We're looking among 14 films that contain hafnium for one with an electron affinity of 5.801 eV, to within 0.100 eV. We work through them one by one, using PBE in GPAW. The geometries come from an earlier relaxation with PBEsol.

Let's start from what we have: the band gap of every candidate, known from earlier calculations.

```
candidate	crystal structure	film	band gap (eV)
HfTiO4(110)	Pmc2_1	7.1 Å	3.44
ZrHfO4(010)	Pmmn	7.1 Å	3.51
ZrHf2O6(010)	–	8 Å, Zr at the surface	1.92
MgHfTiO5(100)	C2/m	10.0 Å	2.57
Hf3Se2O4(100)	–	8 Å, Se at the surface	0.87
BaLaYHfO6(001)	–	9 Å, Y at the surface	3.24
Hf2SO3(100)	–	10 Å, S at the surface	1.52
Hf2SeO3(001)	–	10 Å, Se at the surface	2.04
HfGeO4(101)	I4_1/a	8.8 Å	3.33
HfO2(001)	rutile	11.2 Å	3.47
CaHfO2F2(11-20)	R3m	7.4 Å	4.16
Hf3Sn2O10(100)	–	9 Å, Sn at the surface	0.56
HfSnS4(100)	P2_1	18.6 Å	0.64
Hf2TiO6(010)	–	8 Å, Ti at the surface	2.25
```

For films that contain hafnium, a larger band gap has mostly gone with a smaller electron affinity in earlier results, so that's a useful guide here.

We begin with HfO2(001) and get an electron affinity of 1.997 eV.

This is too low. A crystal with a smaller band gap is next. This is HfSnS4(100), with a band gap of 0.64 eV. It gives 5.814 eV.

So this is the crystal we were looking for.